Pressure as a means to set the lattice parameter a of ZrC (rock salt)

We determine, with PBE in Quantum ESPRESSO, the pressure at which ZrC (rock salt) attains a lattice parameter a of 4.622 Å to within 0.004 Å. The accessible settings are restricted to 0, 4, 8, 12 and 16 GPa.

We begin at 0 GPa and obtain 4.708 Å. With the value too high, the next step follows from physics: pressure usually shortens the lattice parameters. Hence 4 GPa, giving 4.680 Å. The last two results, joined by a straight line, meet the target near 12.3 GPa. At 12 GPa, the closest available setting, the value is 4.631 Å. Moving further in the same direction, to 16 GPa, yields 4.609 Å. The neighbouring settings 12 GPa and 16 GPa bracket the target of 4.622 Å, but neither result is within tolerance. The closest is 12 GPa, with 4.631 Å. Linear interpolation between the two reaches the target at about 13.6 GPa.